The question here is at which number of layers the electron affinity of Sb2Se3 (Pnma) reaches 4.602 eV, within 0.006 eV, and calculations with LDA in SIESTA are used to answer it. All structures had first been relaxed with PBE+D3(BJ), and the present calculations were carried out on these relaxed structures. The search is confined to the settings 1, 2, 3 and 4 layers, since these are the only ones at which a run can be made.

At 4 layers, the starting point, the result is 4.476 eV. The search began at an end of the available settings, where the result proved too low. With every remaining option on the opposite side, the natural next step was 3 layers, and it produced 4.480 eV. Since the last step moved towards the target without reaching it, the setting is carried on to 2 layers, which yields 4.494 eV. This is closer, though not yet close enough, so we continue in the same direction to 1 layer, where the result is 4.602 eV. With this value inside the tolerance, the search comes to an end.